### Finding the biaxial strain in the (001) plane at which AlN (rock salt) reaches a target mean nearest-neighbour distance

The mean nearest-neighbour distance of AlN (rock salt) should come to 2.05 Å, within 0.01 Å. Calculations in LAMMPS with MEAM show at which biaxial strain in the (001) plane this happens. Runs are possible only at -3.6, -2.4, -1.2 and 0 %.

The first try uses -3.6 % and yields 1.97 Å. With the value too low, the search turns to -1.2 %, because stretching a crystal usually moves its atoms apart. The run gives 2.02 Å. By a straight line through the two latest runs, the target falls at about +0.2 %. The closest setting, 0 %, yields 2.05 Å. This meets the target of 2.05 Å within the tolerance, and the search stops.